For Ba2YTaF12 (C222) I look for the strain along [010] under uniaxial stress that brings the transverse strain to 0.4 % within 0.1 %. The runs are PET-OMat-S calculations done in UPET 0.3.1. For this question I am restricted to runs at -2, -1, +1 and +2 %.

Beginning with -2 %, I get 0.8 %. So far the result is too high. It is known that a crystal that is stretched in one direction usually shrinks across it. This points me to -1 %, and that run gives 0.4 %. That meets the target: at -1 % the value is 0.4 %, after two runs in all.